### A screen of crystals that contain potassium for a chosen minimum direct gap

The goal is a minimum direct gap of 5.095 eV, within 0.200 eV, among 16 crystals that contain potassium. Each candidate is calculated in turn, using GLLB-SC in GPAW. All crystal structures used here come from an earlier relaxation with PBE.

The table below lists the mean atomic mass of each candidate, which is already known.

| candidate | structure | mean atomic mass (u) |
|---|---|---|
| K4BeP2 | R-3m | 32.5 |
| KNaTe2H2 | Pm | 53.2 |
| KNbO3 | R3m | 36.0 |
| K2PtBr6 | Fm-3m | 83.6 |
| KCdCO3F | P-6m2 | 32.9 |
| KIO4 | I4_1/a | 38.3 |
| KAgIBr | R3m | 88.4 |
| KLi2PS4 | I-42m | 26.5 |
| KTaO3 | Cmcm | 53.6 |
| K2Li3GaO4 | P2_1/c | 23.3 |
| KYS2 | R-3m | 48.0 |
| K4CdP2 | R-3m | 47.2 |
| K2SnTe3 | Cmce | 96.6 |
| K2PtC2 | P-3m1 | 59.5 |
| K2CuBiBr6 | Fm-3m | 83.0 |
| KNaF2 | R-3m | 25.0 |

The choice is guided by earlier results for crystals that contain potassium: where the mean atomic mass is higher, the minimum direct gap is mostly smaller.

1. The first candidate is KNaTe2H2, with a minimum direct gap of 4.533 eV.
2. The value lies below the target. Next is KYS2, whose mean atomic mass of 48.0 u is lower, and it gives 5.223 eV.

With this result, the crystal that was looked for is found after two runs.